### The number of layers at which AlCl3 (C2/m) reaches a target band gap

For AlCl3 (C2/m), we search for the number of layers at which the band gap equals 5.95 eV within 0.02 eV. All runs use r2SCAN+D4 in the unnamed code. Runs are possible at 1, 2, 3 and 4 layers, and at no other setting.

At 2 layers, the first calculation yields 6.09 eV.

The value is too high. A single run cannot show the direction, so a second run at 1 layer follows and gives 6.31 eV.

The direction is wrong. At 3 layers, on the other side, we obtain 5.99 eV.

Still short of the target, we step further to 4 layers, which returns 5.94 eV.

That is close enough to the target 5.95 eV, and the search ends. It takes four runs in total.